**Search over biaxial strain in the (0001) plane for a target mean nearest-neighbour distance in Ge2Sb2Te5 (P-3m1)**

At which biaxial strain in the (0001) plane does the mean nearest-neighbour distance of Ge2Sb2Te5 (P-3m1) come to 3.090 Å, within 0.002 Å? This is determined by calculations with rVV10 in VASP. Only 0, +1, +2 and +3 % are available as settings for the runs.

The initial calculation is made at 0 % and returns 3.052 Å. Status: the value is too low. It is known that stretching a crystal usually moves its atoms apart. Setting +1 % lies on the side this indicates, and its result is 3.064 Å.

By a linear estimate the target lies at about +3.2 %. The nearest setting, +3 %, is run next and gives 3.089 Å. This agrees with the target within tolerance, which ends the search.